It is to be determined at which strain along [0001] under uniaxial stress a band gap of 1.582 eV ± 0.020 eV is obtained for Al3GaIn2N6 (P31m). PBE calculations are run in Quantum ESPRESSO for this. No settings other than -2.4, -1.2, 0, +1.2 and +2.4 % are accessible for the runs.

At 0 %, a value of 1.406 eV is found in the first run. The value is too low. Since the direction is not yet known, -1.2 % is tried next, and 1.495 eV is obtained. The last two runs are joined by a straight line, which meets the target at about -2.4 %. The nearest setting, -2.4 %, gives 1.577 eV. The result lies close enough to the target, and no further runs are needed. In total, three runs were made.

The runs described in this section are listed below in chronological order.

```
strain (%)  band gap (eV)
0                   1.406
-1.2                1.495
-2.4                1.577
```